Search for the share of As replaced by Sb that gives SnAs (rock salt) the wanted bulk modulus

Calculations with PET-OMAD-S (UPET) were used to establish which share of As replaced by Sb brings the bulk modulus of SnAs (rock salt) to 64.2 GPa, with a tolerance of 0.7 GPa. Runs are restricted to 0, 25, 75 and 100 %.

The first run, at 75 %, gives 57.8 GPa.
Because the value is too low and one point alone gives no direction, the next run is placed at 100 %. It yields 54.7 GPa.
A linear estimate from the last two points puts the target near 23 %, so the next run is at 25 %, the closest available setting. It yields 64.6 GPa.
The result meets the target of 64.2 GPa within the tolerance, which ends the search.